## Dependence of the volume per atom of AlGa3SbP3 (Pmm2) on share of Ga replaced by In

Calculations with VASP 6.6.1 at the PBEsol level are used to find the share of Ga replaced by In at which AlGa3SbP3 (Pmm2) has a volume per atom of 22.320 Å³ ± 0.100 Å³. No runs are provided outside the set 0, 16.7, 66.7, 83.3 and 100 %.

Run 1: 100 %, result 26.033 Å³. The search started at an end of the setting range. That run gave a value above the target, so the remaining candidates all lie on one side of it. 83.3 % is next and gives 25.340 Å³. From the last two points, a straight line predicts the target at about 11 %. Running at 16.7 %, the nearest available value, gives 22.716 Å³. Fitting a straight line to the last two results puts the target near 7 %. The run at 0 %, the closest available setting, gives 22.087 Å³. The search ends without a match. The target 22.320 Å³ lies between the results for the adjacent settings 0 % and 16.7 %, and both are outside the tolerance. 0 % comes closest (22.087 Å³). A straight line between the two results gives about 6 %.